### Tuning the lattice parameter a of SrRuO3 (cubic perovskite) by pressure

At which pressure does the lattice parameter a of SrRuO3 (cubic perovskite) come to 3.8755 Å, within 0.0030 Å? We answer this with PBEsol calculations in Quantum ESPRESSO 7.5. Calculations are available only at 0, 2.5, 5 and 10 GPa.

The calculation at 0 GPa, the starting point, gives 3.9089 Å. It is known that pressure usually shortens the lattice parameters. As the result was too high, the search moved to 2.5 GPa and obtained 3.8925 Å. The linear estimate from the last two runs places the target near 5.1 GPa. We run at 5 GPa, the closest available setting, and obtain 3.8771 Å. With this, the search for 3.8755 Å is complete after three runs.

The table below lists every run described above, in chronological order.

\begin{tabular}{lr}
\hline
pressure (GPa) & a (Å) \\
\hline
0 & 3.9089 \\
2.5 & 3.8925 \\
5 & 3.8771 \\
\hline
\end{tabular}